Goal: among 9 crystals of space group I4_1/amd, one with a bulk modulus of 109.34 GPa, within 5.00 GPa. I run PBEsol in VASP on the candidates one after the other. Here is the mean nearest-neighbour distance of each candidate, as known from earlier work:

<table>
<tr><th>candidate</th><th>mean nearest-neighbour distance (Å)</th></tr>
<tr><td>YPO4</td><td>1.673</td></tr>
<tr><td>SnSiO4</td><td>1.713</td></tr>
<tr><td>LaPO4</td><td>1.703</td></tr>
<tr><td>ZrCO4</td><td>1.525</td></tr>
<tr><td>CaMoO4</td><td>1.865</td></tr>
<tr><td>AuF</td><td>2.067</td></tr>
<tr><td>YVO4</td><td>1.806</td></tr>
<tr><td>CaWO4</td><td>1.880</td></tr>
<tr><td>HfZnN2</td><td>2.175</td></tr>
</table>

I go by a trend among crystals of space group I4_1/amd: a larger mean nearest-neighbour distance usually comes with a lower bulk modulus.

1. First run: ZrCO4, with a bulk modulus of 217.82 GPa.
2. That is too high, so next is a crystal with a larger mean nearest-neighbour distance: CaMoO4, at 1.865 Å. It gives 77.84 GPa.
3. The last two results point, along a straight line, to a mean nearest-neighbour distance near 1.788 Å. I ran YVO4, whose mean nearest-neighbour distance is 1.806 Å, and got 138.20 GPa.

I am closing this search without a match. Going by the results so far and the rule I used to pick candidates, the crystal I want should have a mean nearest-neighbour distance between 1.806 Å and 1.865 Å, but none of the untried candidates falls in that range. The closest I got, after three runs, was 138.20 GPa, for YVO4.